### Setting the thickness of a film with (10-10) faces to reach a wanted surface energy for NiS (NiAs type)

In this exercise we ask at which thickness of a film with (10-10) faces the surface energy of NiS (NiAs type) reaches 0.451 J/m², within 0.003 J/m². We answer it with PBE calculations in FLEUR. Keep in mind that results can be obtained for 6, 9, 11.9 and 14.9 Å only, so those are the settings we can check.

At 6 Å, the first calculation gives 0.338 J/m². We began at one end of the range and got a value below the target. The search can only continue in one direction now. Trying 11.9 Å gives 0.442 J/m².

Still short of the target after a step in the right direction. We try 14.9 Å, further on, and get 0.450 J/m². The result falls within the tolerance, so the search is finished after three runs.

All of the runs so far are collected in the following table, listed in the order they were made.

| thickness (Å) | surface energy (J/m²) |
|---|---|
| 6 | 0.338 |
| 11.9 | 0.442 |
| 14.9 | 0.450 |